**Search over biaxial strain in its plane for the mean nearest-neighbour distance of BiSbTe3 (single layer)**

Target: a mean nearest-neighbour distance of 3.048 Å for BiSbTe3 (single layer), within 0.002 Å. Setting varied: biaxial strain in its plane. Method: PET-OMAD-S in UPET. The data set covers -3, -1.5, 0, +1.5 and +3 % and no other settings.

Run 1 is at 0 %. The result is 3.028 Å.

Because stretching a crystal usually moves its atoms apart, a value that is too low calls for a move to +3 %. The run with +3 % gives 3.048 Å. This is close enough to 3.048 Å. The search is complete.